### Biaxial strain in the (001) plane as a handle on the volume per atom of SiO2 (C2/c)

For SiO2 (C2/c), the task is to tune the biaxial strain in the (001) plane until the volume per atom is 11.724 Å³ to within 0.020 Å³. The calculations were done with r2SCAN in VASP. Runs are limited to 0, +0.75, +1.5 and +2.25 %, and no other settings are available.

At 0 %, the first calculation comes out at 11.472 Å³.

As the value is too low and stretching a crystal usually gives it more volume, the search shifts to +1.5 %. That run gave 11.723 Å³. This one is inside the tolerance, which ends the search.